# On the biaxial strain in the (001) plane needed for a given density in Sc2Ta2Al3GaSi4 (C2)

Which biaxial strain in the (001) plane gives Sc2Ta2Al3GaSi4 (C2) a density of 5.993 g/cm³, within 0.020 g/cm³, is determined here by calculations with PBE in VASP. Runs could be performed at -3, -2, -1 and 0 % and at no other settings.

The first run, at -2 %, gives 6.127 g/cm³. The value so far was too high. Since stretching a crystal usually lowers its density, the next run moved to -1 %, which gave 6.043 g/cm³. The last two runs, joined by a straight line, point to about -0.4 %. The closest available setting, 0 %, gives 5.961 g/cm³. For the neighbouring settings -1 % and 0 %, the results fall on either side of 5.993 g/cm³ and both lie outside the tolerance. 0 % is the closer, with 5.961 g/cm³. A straight line between the two results meets the target at about -0.4 %.

Listed below, in order of execution, are all the runs discussed so far.

| strain (%) | density (g/cm³) |
|---|---|
| -2 | 6.127 |
| -1 | 6.043 |
| 0 | 5.961 |